Candidates for a target maximum zone-centre phonon frequency without LO shift among crystals that contain tin

Among 9 crystals that contain tin, a crystal with a maximum zone-centre phonon frequency without LO shift of 396.86 cm⁻¹ ± 10.00 cm⁻¹ is sought. Candidates are calculated one by one with PBEsol in GPAW. For each candidate, the bulk modulus from earlier calculations is as follows.

\begin{tabular}{lrr}
\hline
candidate & structure & bulk modulus (GPa) \\
\hline
RbSnAs & P6\_3mc & 27.56 \\
ZnSnSeS & P3m1 & 24.86 \\
Sn3SeS2 & P-3m1 & 58.64 \\
CrSnO4 & Cmmm & 210.84 \\
Si3Ge3Sn2 & P3m1 & 67.46 \\
SiSn & P6\_3/mmc & 62.01 \\
Li2CdSn & Heusler & 41.37 \\
Si2Ge3Sn & Cm & 70.69 \\
SnSiO3 & cubic perovskite & 221.59 \\
\hline
\end{tabular}

The selection uses a trend seen in earlier results for crystals that contain tin: a higher bulk modulus mostly comes with a higher maximum zone-centre phonon frequency without LO shift. Run 1: RbSnAs, maximum zone-centre phonon frequency without LO shift 211.09 cm⁻¹. Since the result falls short of the target, the search turns to Si3Ge3Sn2, whose bulk modulus is higher, at 67.46 GPa. Its result is 400.96 cm⁻¹. With a deviation from 396.86 cm⁻¹ inside the tolerance, this crystal is the one sought.